Which thickness of a film with (111) faces gives Mg2C (antifluorite) a minimum direct gap of 1.086 eV, to a tolerance of 0.010 eV? Runs with r2SCAN in the unnamed plane-wave code settle the question. Results can be obtained at 9.4, 12.5, 15.7 and 18.8 Å and at no other setting.

At 18.8 Å, the starting point, the result is 1.141 eV. At the extreme setting used first, the value was too high. This leaves only the settings on one side to be tried. The run at 15.7 Å gives 1.088 eV. That result lies within the tolerance, and the search is complete.